The aim is to find the share of Cu replaced by Pd at which CoNiCu2 (Pmm2) has a net spin moment per atom of 0.63 μB, within 0.02 μB. The net spin moment per atom is calculated with PBE in VASP 6.6.1. For this search, runs are limited to 0, 25, 50, 75 and 100 %.

Run 1 is made at 100 %. Result: 0.79 μB. The first run used the outermost setting and gave a value that is too high. Only settings on one side remain, so the next run uses 50 %. It gives 0.64 μB. That lies within the tolerance, so no further run is needed. Total: two runs.